**Finding a crystal with the right elastic constant C44 among crystals of space group P3m1**

The task is to pick, from 12 crystals of space group P3m1, the one whose elastic constant C44 is 62.2 GPa within 7.0 GPa. We work through the candidates one by one, using PBE in the unnamed code.

Before we start, it helps to look at the volume per atom of each candidate, which is known from earlier calculations.

| candidate | volume per atom (Å³) |
|---|---|
| Ga2CO | 12.8 |
| LiCuCl2 | 20.4 |
| Al3NiPt | 15.2 |
| GaBP2 | 16.0 |
| Zn2Hg2SeS3 | 24.2 |
| MgCd3O4 | 15.7 |
| Mg2Cd2TeSe3 | 30.1 |
| Zn3HgSe2S2 | 23.4 |
| Zn3HgSeS3 | 22.6 |
| CdHgTeSe | 33.3 |
| ZrHfNbN3 | 11.6 |
| Nb2WCN2 | 10.8 |

Earlier results tell us something helpful about crystals of space group P3m1: those with a larger volume per atom mostly have a lower elastic constant C44. We let this guide the search. Starting with Zn2Hg2SeS3, we get an elastic constant C44 of 18.3 GPa. The result is below the target. Following the rule of thumb, we move to a smaller volume per atom and choose LiCuCl2 (20.4 Å³), which gives 8.0 GPa. The rule of thumb did not hold for LiCuCl2, whose result moved away from the target. Other things besides the volume per atom play a role, so the search goes on. Since the value falls short, we look for a smaller volume per atom. Al3NiPt has 15.2 Å³, and its result is 81.9 GPa. If the volume per atom and the result were linked by a straight line, the target would sit at about 16.6 Å³. We choose GaBP2, whose volume per atom of 16.0 Å³ is closest, and get 65.5 GPa. We are now close enough to the target of 62.2 GPa, and this crystal is the one we wanted.